Goal: which of 12 crystals that contain potassium has a band gap of 3.231 eV, within 0.100 eV? Band gap calculated one candidate at a time, with PBEsol+D3(BJ) in GPAW 26.7.0. Note on geometry. Relaxed earlier with r2SCAN, a different method.

Each candidate's mean atomic mass is already available. Here it is.

| candidate | mean atomic mass (u) |
|---|---|
| K2BaMgP2O8 (P-3m1) | 30.7 |
| K5CuS3 (P-62m) | 39.5 |
| KLaSn2O6 (P4/mmm) | 51.1 |
| KZn4As3 (P4/mmm) | 65.7 |
| K2GeSnCl6 (Pm) | 48.2 |
| RbKSnI6 (Pc) | 111.6 |
| KIF4 (I4/mcm) | 40.3 |
| KBrF4 (I4/mcm) | 32.5 |
| KClF4 (I4/mcm) | 25.1 |
| KPH2SeO3 (Cm) | 24.9 |
| K5NaS3 (P-62m) | 35.0 |
| KGeI3 (cubic perovskite) | 98.5 |

For crystals that contain potassium, a higher mean atomic mass mostly goes with a smaller band gap. That is from earlier results. We use it to pick the next candidate. Started with K5CuS3. Got 0.589 eV. This is below the target, so a crystal with a lower mean atomic mass is next: KPH2SeO3, with 24.9 u. It gives 3.905 eV. From the last two results, a straight line points to a mean atomic mass of about 27.9 u. Ran KClF4 (25.1 u): 3.477 eV. Too high. Next comes K2BaMgP2O8, whose mean atomic mass is higher at 30.7 u. Its result is 5.434 eV. K2BaMgP2O8 breaks the trend. Cannot rely on mean atomic mass alone. Search goes on. Over target, so higher mean atomic mass next. Candidate K5NaS3, mean atomic mass 35.0 u. Result: 1.398 eV. Too low a result points to a lower mean atomic mass, and KBrF4, at 32.5 u, is calculated next, yielding 3.248 eV. So this crystal meets the target of 3.231 eV. Search finished after six runs.